It is to be determined at which biaxial strain in the (001) plane the mean nearest-neighbour distance of Ti5NbO12 (C2/m) is 1.934 Å, with a tolerance of 0.001 Å. PBEsol calculations in Quantum ESPRESSO are used for this. Only the settings -2.4, -1.6, -0.8 and 0 % are available for the runs.

A first run was made at 0 %, giving 1.944 Å.
The result so far is too high. Given that stretching a crystal usually moves its atoms apart, the appropriate next setting is -0.8 %, and the value obtained with it is 1.940 Å.
Since the last step moved in the right direction but fell short, a run further on, at -1.6 %, was made and gave 1.934 Å.
As the target is reached within the tolerance, the search is stopped. Three runs were made in all.